We search 11 crystals that contain aluminium for a bulk modulus of 57.27 GPa, within 6.00 GPa, calculating one candidate at a time with SevenNet-0 in SevenNet 0.13.0. From earlier calculations, the formation energy of each candidate is already known, and the values are listed below.

```
candidate	structure	formation energy (eV/atom)
Al4NiPtIr2	Pm	-0.87
Ca2TaAlO6	Fm-3m	-3.06
LuAl2GaO6	R3	-2.87
AlGaCu2O4	P-3m1	-1.73
Al2SbAs	P3m1	-0.32
Ca4Li7Al	P2/m	-0.06
VMnAlB2	Amm2	-0.61
BaAlGaH2O3	P-62c	-1.70
Al3GaH12	R-3m	0.00
AlGaCu2O4	P2/m	-1.73
SmMn2AlAs	I4mm	-0.48
```

For crystals that contain aluminium, earlier results indicate that the formation energy and the bulk modulus mostly move in opposite directions, with a higher formation energy going with a lower bulk modulus. We let this guide the search.

For the first candidate, SmMn2AlAs, the calculation gives 78.42 GPa. The result is too high, so we pick Ca4Li7Al, which has a higher formation energy of -0.06 eV/atom. Its calculation gives 20.64 GPa. A linear estimate based on the last two results gives a formation energy of about -0.33 eV/atom, and Al2SbAs, with -0.32 eV/atom, is closest among the remaining candidates. Its result is 55.80 GPa. We have therefore found the crystal in question and can stop here.